### Search over biaxial strain in the (0001) plane for the target minimum direct gap of SiC2 (P-3m1)

For SiC2 (P-3m1), the biaxial strain in the (0001) plane is varied until the minimum direct gap equals 3.790 eV within 0.020 eV. Each run is a PBEsol0 calculation in PySCF. Before these calculations, all structures had been relaxed with PBEsol. Calculations can be carried out for -1, -0.5, 0, +0.5 and +1 % only, and at no other setting.

The first run, at 0 %, gives 3.707 eV. Too low. To establish the direction, the next run is at +0.5 %, which gives 3.793 eV. This satisfies the tolerance, so no further runs are needed. Total: two runs. Interpolating between the runs places the exact value of 3.790 eV near +0.483 %.